**Finding the biaxial strain in the (001) plane that gives AuBr (P4_2/ncm) the wanted strain normal to the plane**

The question is simple to state: what biaxial strain in the (001) plane gives AuBr (P4_2/ncm) a strain normal to the plane of 1.7 %, to within 0.3 %? Calculations with r2SCAN+D3(BJ) in VASP 6.6.1 provide the answer. For this question, I am limited to -2.4, -1.2, +1.2 and +2.4 %.

At -2.4 % the calculation gives 3.0 %.

My result is too high at this point. Since a crystal that is stretched in a plane usually gets thinner across it, the next setting should be -1.2 %. It gives 1.5 %. This is within the tolerance, so the search ends here.